**Finding the strain along [010] under uniaxial stress at which Sn2SeS3 (Pmc2_1) reaches a target band gap**

We now ask at which strain along [010] under uniaxial stress the band gap of Sn2SeS3 (Pmc2_1) reaches 0.569 eV, to within 0.010 eV, and we answer this with calculations using PBE+D3(BJ) in VASP. The calculations, however, can be carried out only at -1.2, 0, +1.2 and +2.4 %, so any answer has to come from among these settings.

We begin at 0 %, where the calculation yields 0.717 eV. The value is above the target, but from one run alone we cannot tell in which direction to go. A second run at -1.2 % gives 0.764 eV. Having gone the wrong way with the last step, we now run at +2.4 %, on the other side, and obtain 0.572 eV. That falls within the tolerance, so no further runs are needed, and the search is complete after three runs.